In this exercise, the thickness of a film with (010) faces is varied until the ionisation energy of AlInP2 (Cm) equals 5.875 eV within 0.020 eV. The values are calculated with HSE06@PBE using GPAW 26.7.0. The geometries were not optimized anew: they had been relaxed beforehand with PBEsol. Runs may be carried out at 4, 6, 8 and 10 Å, and at no other settings.

We begin at 4 Å, which yields 6.259 eV. The first run was made at the extreme setting, and the value obtained is too high. Only settings on one side remain, so 6 Å is taken next. It gives 6.031 eV. The change was in the right sense but too small. The next run is therefore made further on, at 8 Å, and gives 5.958 eV. The last step went in the right direction but not far enough, so we go further, to 10 Å. This gives 5.882 eV. The result therefore meets the target within the tolerance. In total, four runs were needed.